Calculations with PBE in VASP 6.6.1 serve to locate the biaxial strain in the (001) plane at which Ti2CoSi (F-43m) reaches a mean nearest-neighbour distance of 2.624 Å, within 0.002 Å. Runs are possible at -2, -1, 0, +1 and +2 % only, so the answer has to be one of these settings.

The first run, at 0 %, gives 2.605 Å. The value so far is too low. Since stretching a crystal usually moves its atoms apart, the next setting is +2 %, which gives 2.624 Å. Here the target of 2.624 Å is met within the tolerance, after two runs in total.